Finding the pressure at which CoMo2 (fluorite) has the required Fermi velocity

At which pressure does the Fermi velocity of CoMo2 (fluorite) reach 3.576 ×10⁵ m/s, within 0.010 ×10⁵ m/s? This is answered with r2SCAN calculations in VASP. Before these calculations, all structures were relaxed with PBEsol. Calculations can be carried out only at the following settings: 0, 4, 8 and 16 GPa.

Starting at 0 GPa, the result is 3.424 ×10⁵ m/s. With the first run at the end of the available range and its result too low, all remaining candidates lie on one side. 8 GPa is tried next and gives 3.572 ×10⁵ m/s. The search is complete, since this value is within the tolerance.